Search among 13 crystals that contain aluminium for a band gap of 1.6 eV, tolerance 0.2 eV. Method: revPBE in the unnamed code, one candidate per run. The table lists the known mean atomic mass of each candidate.

| candidate | structure | mean atomic mass (u) |
|---|---|---|
| BaTaAlPbO6 | F-43m | 64.85 |
| NbAl2Ni | I-4m2 | 51.39 |
| AlAs | wurtzite | 50.95 |
| GaAlP2 | P3m1 | 39.66 |
| LiAlO2 | R-3m | 16.48 |
| AlP | wurtzite | 28.98 |
| NbAl2Pt | I-4m2 | 85.49 |
| NbAlMo | P3m1 | 71.95 |
| NbAl2Ir | I-4m2 | 84.77 |
| NbAl2Co | I-4m2 | 51.45 |
| Li3Al2GaO6 | C2/m | 20.04 |
| GaAlN2 | P3m1 | 31.18 |
| AlRuO3 | cubic perovskite | 35.21 |

For crystals that contain aluminium, earlier results show a trend: those with a higher mean atomic mass mostly have a smaller band gap. The search uses this. Run 1 is Li3Al2GaO6. The band gap comes out at 4.8 eV. The result is above target. We move to a higher mean atomic mass and pick NbAl2Ni (51.39 u). Result: 0.0 eV. A straight line through the last two results puts the target at a mean atomic mass of about 40.94 u. Of those left, GaAlP2 comes nearest (39.66 u). It gives 1.5 eV. This crystal fits the target 1.6 eV. The search ends here, after three runs.